# A target minimum direct gap among crystals of space group Pm-3m

Task: among 13 crystals of space group Pm-3m, find one whose minimum direct gap is 1.95 eV, within 0.10 eV. Candidates are computed one after another. We use GLLB-SC in GPAW 26.7.0. All structures had been relaxed with PBEsol before this step. The table below lists the known mean atomic mass of each candidate.

| candidate | mean atomic mass (u) |
|---|---|
| Na4Br3Cl | 46 |
| Ca3AsN | 42 |
| Sr3BiN | 97 |
| Mg3SbH3 | 28 |
| Ca3PN | 33 |
| Mg3ZnO4 | 25 |
| K3IO | 52 |
| Ca3BiN | 69 |
| Sr3AsN | 70 |
| K3BrO | 43 |
| Mg3CdO4 | 31 |
| K3AuO | 66 |
| Sr3SbN | 80 |

For crystals of space group Pm-3m, mean atomic masses and minimum direct gaps mostly move in opposite directions in earlier results. So a higher mean atomic mass points to a smaller minimum direct gap. The choice follows this rule.

We start with K3IO. The result is 4.41 eV.

Too high. The next candidate needs a higher mean atomic mass. We take Sr3SbN, at 80 u. The result is 1.56 eV.

Draw a straight line through the last two points. It meets the target near a mean atomic mass of 76 u. Sr3AsN is closest, at 70 u, and yields 2.00 eV.

This crystal is the one we were looking for. The search ends.